Task: find the biaxial strain in the (001) plane that gives TaNbP2 (Pmm2) a volume per atom of 15.355 Å³, within 0.020 Å³. The answer comes from PET-OMAD-S calculations done in UPET. Only -3, -2, -1 and 0 % are possible as settings for the runs.

The first setting is 0 %, and it gives 15.512 Å³. The current result is too high, and stretching a crystal usually gives it more volume. The search therefore continues with -1 %, which gives 15.362 Å³. That lies within the tolerance around the target of 15.355 Å³. The search stops here.